Calculations with LDA, run in Quantum ESPRESSO 7.5, are used to find the number of layers at which PtS2 (CdI2 type) has a minimum direct gap of 0.847 eV to within 0.050 eV. Each structure had first been relaxed with PBE+D3(BJ). Runs can be performed only at 1, 2, 3 and 5 layers.

The search starts at 3 layers, which gives 1.041 eV.

The value is too high. With only one run the direction is unknown, so a second run follows at 5 layers, giving 0.840 eV.

That is close enough to 0.847 eV, and the search finishes here.